Among 10 crystals that contain lithium, we look for a formation energy of −0.767 eV/atom, within 0.050 eV/atom. The formation energy of each candidate is calculated in turn, with r2SCAN in the unnamed code. Earlier calculations provide the mean nearest-neighbour distance for all candidates, listed here.

```
candidate,structure,mean nearest-neighbour distance (Å)
LiGa3As2Se2,P-4m2,2.45
NaLiCu2S2,Immm,2.28
Li2WSiO6,P4/m,1.91
LiInW2O6,Fm-3m,2.12
LiAuO,Fddd,2.00
Na3LiCu4O4,Imm2,1.96
LiPTeO6,Imma,1.79
NaLiCu2Se2,Immm,2.41
Li2HgBi,F-43m,3.10
LiNbAgSbO6,R3,2.01
```

Earlier results for crystals that contain lithium suggest a trend: a larger mean nearest-neighbour distance usually comes with a higher formation energy. The choice of candidates follows this trend.

1. For NaLiCu2Se2, our first candidate, the calculation gives −0.622 eV/atom.
2. To bring the result down, we pick a crystal with a smaller mean nearest-neighbour distance, namely NaLiCu2S2 at 2.28 Å. The calculation gives −0.754 eV/atom.

This crystal meets the target of −0.767 eV/atom within the tolerance, so it is the one we were looking for. The search took two runs.